# Picking out a crystal with the right net spin moment per atom from crystals with the cubic Laves structure

Here we search among 8 crystals with the cubic Laves structure for a net spin moment per atom of 0.49 μB. A result within 0.01 μB counts as a match. We calculate the candidates one after another with PBE in GPAW.

Earlier calculations give us the volume per atom of every candidate. These values are collected in the following table.

| candidate | volume per atom (Å³) |
|---|---|
| TiCo2 | 12.32 |
| ScCo2 | 13.68 |
| YFe2 | 16.03 |
| ZrMn2 | 14.40 |
| Co2Mo | 12.15 |
| YCo2 | 15.42 |
| LuCo2 | 14.77 |
| TaCo2 | 12.72 |

When we choose among the candidates, a pattern from earlier results helps. In crystals with the cubic Laves structure, those with a larger volume per atom mostly also have a larger net spin moment per atom. The first candidate is LuCo2. Its net spin moment per atom comes out as 0.65 μB. The result is above the target. Moving to a smaller volume per atom leads to ZrMn2, whose volume per atom is 14.40 Å³. The calculation gives 0.49 μB. We can stop here: this crystal meets the target of 0.49 μB.